This search went through 12 crystals of three elements to find one with a volume per atom of 15.96 Å³, within 0.70 Å³, with the volume per atom obtained for each candidate in turn from PET-MAD-S 1.6 calculations in UPET.

The known mean atomic mass of each candidate is given below.

| candidate | mean atomic mass (u) |
|---|---|
| Be2HgP2 (P-3m1) | 56 |
| Zn4Te3Se (P-43m) | 90 |
| Na3InF6 (P2_1/c) | 30 |
| Cu2AgSn (R3m) | 88 |
| Ga3Bi2P (Imm2) | 110 |
| Au2SnS3 (Imm2) | 101 |
| Hg2AsCl (R3m) | 128 |
| LaSbTe (P4/nmm) | 129 |
| Al5GeSn2 (P3m1) | 56 |
| CuAgCl2 (R-3m) | 61 |
| GaInN2 (Cm) | 53 |
| Al2SiO5 (Pnma) | 20 |

We used a trend seen in earlier results for crystals of three elements: a higher mean atomic mass mostly went with a larger volume per atom.

First, LaSbTe was calculated, giving a volume per atom of 31.64 Å³. That was too high, so a crystal with a lower mean atomic mass came next: Be2HgP2, whose mean atomic mass was 56 u. It gave 15.64 Å³. This was the crystal in question, found after two runs.